Picking out one of the crystals of space group Pm with a given minimum direct gap

Among 11 crystals of space group Pm, which one has a minimum direct gap of 1.72 eV, within 0.10 eV? We calculate the minimum direct gap one candidate at a time with G0W0@PBE in VASP. All crystal structures had been relaxed with rev-vdW-DF2 before these calculations were run. Here is the mean atomic mass for each candidate, known before we start:

```json
[
  {"candidate": "Mo4Te5Se3", "mean atomic mass (u)": 104.9},
  {"candidate": "Ge2Sn2Te3Se", "mean atomic mass (u)": 105.6},
  {"candidate": "WTeS", "mean atomic mass (u)": 114.5},
  {"candidate": "AlBN2", "mean atomic mass (u)": 16.5},
  {"candidate": "SiAs2TeO8", "mean atomic mass (u)": 36.1},
  {"candidate": "Ge2Sn2TeSeS2", "mean atomic mass (u)": 81.7},
  {"candidate": "Ge3SnTeSe3", "mean atomic mass (u)": 87.6},
  {"candidate": "Ge4Se3S", "mean atomic mass (u)": 69.9},
  {"candidate": "GeSnTeSe", "mean atomic mass (u)": 99.5},
  {"candidate": "W3MoSe3S5", "mean atomic mass (u)": 87.1},
  {"candidate": "Ge4S3O", "mean atomic mass (u)": 50.3}
]
```

Earlier results for crystals of space group Pm show that a higher mean atomic mass mostly goes with a smaller minimum direct gap, and we use that to pick the next candidate.

First up is WTeS, which gives 1.18 eV.

The value is too low. The next choice is therefore Mo4Te5Se3, which has a lower mean atomic mass of 104.9 u, and its result is 1.04 eV.

The result for Mo4Te5Se3 moved away from the target, against the rule of thumb, so the mean atomic mass isn't the whole story. Still, the search goes on. Since that is too low, Ge3SnTeSe3, with a lower mean atomic mass of 87.6 u, is next. Result: 0.77 eV.

The rule of thumb let us down with Ge3SnTeSe3, whose result moved away from the target. The mean atomic mass is only part of the picture, and we continue. We're below the target, so we pick Ge4Se3S, whose mean atomic mass of 69.9 u is lower. That gives 1.31 eV.

Following a straight line through the last two results lands at a mean atomic mass near 56.5 u. Ge4S3O, at 50.3 u, is the nearest remaining match, and it gives 1.77 eV.

So the search stops here, since this crystal is the one we were after, found after five runs.